This part of the data set looks for a crystal among 15 crystals of space group I-4 whose minimum direct gap is 8.04 eV, to within 0.20 eV. Candidates are calculated one after the other with r2SCAN in VASP.

The known mean atomic masses of the candidates are given in the table that follows.

```
candidate    mean atomic mass (u)
GaInAg2Se4                   89.5
AlTlAg2S4                    71.9
TiAlAgTe4                    99.0
MgCuAgSiSe4                  67.5
SiSnPb2P4                    85.6
ZnBeSn2As4                   76.4
Hg2GeSe4                    112.8
BeSO4                        17.5
CuAgHgSiS4                   66.0
Na2AlBSe4                    50.0
SiSnPb2As4                  107.6
SiSnSe4                      77.1
AlAsO4                       27.7
SrCaNbGaO6                   38.6
AlAsS4                       38.4
```

For crystals of space group I-4, earlier results show that the mean atomic mass and the minimum direct gap mostly move in opposite directions, with a higher mean atomic mass usually meaning a smaller minimum direct gap. This pattern guided which candidates were tried. The search starts with AlAsS4, whose minimum direct gap comes out at 2.25 eV. That result is too low, so the next candidate is a crystal with a lower mean atomic mass: BeSO4, whose mean atomic mass is 17.5 u. It gives 8.12 eV. That result matches the target of 8.04 eV, so this crystal is the one that was sought.